### Adjusting share of Zn replaced by Cd to reach a target Poisson's ratio in ZnS (zinc blende)

The aim is to find the share of Zn replaced by Cd that brings the Poisson's ratio of ZnS (zinc blende) to 0.352, within a tolerance of 0.003. The calculations are carried out with PET-OMAD-S in UPET 0.3.1. It should be recorded that runs were possible at 0, 25, 50, 75 and 100 % and at no other settings.

At 50 %, the result was 0.338. The value falls short of the target, and one run alone does not indicate the direction. A second run at 100 % gave 0.373. The last two results, joined by a straight line, indicate roughly 70 %. At 75 %, the closest setting, the result was 0.350. The target is thus met within the tolerance, and the search concludes.